# Finding the pressure that gives CoPtO2 (R-3m) a target lattice parameter a

At which pressure does the lattice parameter a of CoPtO2 (R-3m) reach 2.8197 Å, within 0.0010 Å? We answer this with rev-vdW-DF2+U calculations in VASP. The available settings are 0, 1.5, 3 and 4.5 GPa, and no others can be used for a run.

At 0 GPa, the starting point, the result is 2.8276 Å. At this point the value is too high. Recall that pressure usually shortens the lattice parameters. Following this, we move to 1.5 GPa, which gives 2.8203 Å. That is within the tolerance, and the search ends here.